Finding the pressure that gives ZrSnS4 (P2/m) a chosen mean nearest-neighbour distance

We want to find the pressure at which ZrSnS4 (P2/m) has a mean nearest-neighbour distance of 2.5360 Å, within 0.0005 Å. To find it, we use calculations with LDA, carried out in VASP. Calculations are available only at the following settings: 0, 0.5, 1, 1.5 and 2 GPa.

We start at 0 GPa and obtain 2.5403 Å.

The value so far is too high. Since pressure usually brings the atoms closer together, the next setting should lie on the side this indicates, so we try 0.5 GPa. It gives 2.5376 Å.

A straight line through the last two runs reaches the target at about 0.80 GPa. The nearest available setting is 1 GPa, which gives 2.5349 Å.

Neither 0.5 GPa nor 1 GPa reaches 2.5360 Å within the tolerance, although the target lies between their results and no setting lies between them. We therefore report 1 GPa, with 2.5349 Å, as the closest. Linear interpolation suggests the target would be met at about 0.80 GPa.